**Crystals of space group P6_3/mmc screened for a target elastic constant C13**

The question addressed here is which of 13 crystals of space group P6_3/mmc reaches an elastic constant C13 of 28.85 GPa, with a tolerance of 3.00 GPa. It is answered by calculating the elastic constant C13 with SevenNet-0 in SevenNet, candidate by candidate. For each candidate, the mean nearest-neighbour distance is available from earlier work and appears in the table below.

| candidate | mean nearest-neighbour distance (Å) |
|---|---|
| CrMo2N | 2.2679 |
| AlInTe3 | 2.8140 |
| InTlS2 | 2.8142 |
| Zn4AlInO7 | 1.9808 |
| KLaO2 | 2.4650 |
| Zn2Ga2O5 | 1.9731 |
| BaCuO3 | 2.1255 |
| LiTaO2 | 2.1433 |
| Hf2GaC | 2.4486 |
| Ni2AuSn3 | 2.5980 |
| Na2S | 2.8481 |
| ZnAl3 | 2.7909 |
| GaInS3 | 2.4782 |

For crystals of space group P6_3/mmc, previous results show a tendency for the elastic constant C13 to be lower where the mean nearest-neighbour distance is larger. This is used to guide the search. For the first candidate, BaCuO3, the calculation yields 41.07 GPa. Too high, so CrMo2N is tried next, with a larger mean nearest-neighbour distance of 2.2679 Å. Its result is 164.81 GPa. For CrMo2N the value moved in the wrong direction. This indicates that the mean nearest-neighbour distance does not fully determine the result, and the search goes on. With the value too high, InTlS2 is chosen next for its larger mean nearest-neighbour distance of 2.8142 Å. The calculation returns 27.55 GPa. The result is within the tolerance, and the search ends with this crystal.